To find the strain along [100] under uniaxial stress at which ScNbO4 (Cmmm) has a transverse strain of -0.23 % within 0.02 %, runs at several settings are calculated with r2SCAN in VASP 6.6.1. Calculations are available only at -1.6, -0.8, +0.8 and +1.6 %.

A first run at +0.8 % yields -0.11 %. The value found up to this point is too high. A crystal that is stretched in one direction usually shrinks across it, so the search moves to +1.6 %, where the result is -0.22 %. The run at +1.6 % gives -0.22 %, which meets the target of -0.23 %. This ends the search after two runs.